## Selecting from crystals of three elements by minimum direct gap

Question: which of 11 crystals of three elements has a minimum direct gap of 2.798 eV, within 0.070 eV? The minimum direct gap is calculated one candidate at a time with PBE0@PBE in GPAW. Before the calculations, each structure was relaxed using r2SCAN+D3(BJ).

Known mean atomic mass of each candidate:

| candidate | structure | mean atomic mass (u) |
|---|---|---|
| Bi5SbTe9 | Cm | 154 |
| GaIn3Se4 | P3m1 | 91 |
| BiTeI | P6_3mc | 154 |
| Pd3P2S8 | P-3m1 | 49 |
| Ga4SeS3 | Cm | 57 |
| In2TeSe | P3m1 | 109 |
| WMoS4 | Pmmn | 68 |
| BiSI | Pnma | 123 |
| In3Se2S | Cm | 89 |
| WMoS4 | P-6m2 | 68 |
| SnSeS | P6_3mc | 77 |

Earlier results for crystals of three elements show that those with a higher mean atomic mass mostly have a smaller minimum direct gap. This guides the choice of the next candidate.

The search starts at GaIn3Se4, which gives a minimum direct gap of 1.681 eV. Below target. Next is Ga4SeS3, with a lower mean atomic mass of 57 u: 2.907 eV. Too high. WMoS4 (P-6m2), whose mean atomic mass is 68 u, is higher in mean atomic mass and gives 2.751 eV. That is within the tolerance around the target of 2.798 eV, so this crystal is the answer. The search took three runs.